This entry looks for a formation energy of -1.9608 eV/atom, to within 0.0400 eV/atom, among 11 crystals that contain molybdenum, calculating one candidate at a time with PBE in VASP.

Already available for every candidate is the mean atomic mass, listed here.

\begin{tabular}{lrr}
\hline
candidate & structure & mean atomic mass (u) \\
\hline
Mn2Co4Mo6C & Fd-3m & 71.79 \\
TaWMoC3 & P3m1 & 82.80 \\
Mo2SiN & P4/mmm & 58.50 \\
TiMoSi2 & Pmn2\_1 & 50.00 \\
WMoSi4 & P2\_1/m & 65.36 \\
Zr2NbMo3N6 & P3m1 & 53.94 \\
Re3MoSb2S4 & Pm & 102.63 \\
Ga2MoB2 & Imm2 & 51.40 \\
Cr3MoO8 & Cmmm & 31.66 \\
VMo2Si6 & Fmmm & 45.71 \\
WMo2 & I4/mmm & 125.25 \\
\hline
\end{tabular}

Among crystals that contain molybdenum, a higher mean atomic mass has mostly gone with a higher formation energy in earlier results, so the choice is made with that in mind. Starting with WMoSi4, the result is -0.4158 eV/atom. Above target, so the next pick is Cr3MoO8, whose mean atomic mass, 31.66 u, is lower. Result: -1.9606 eV/atom. This is the crystal we were looking for, so the search stops here.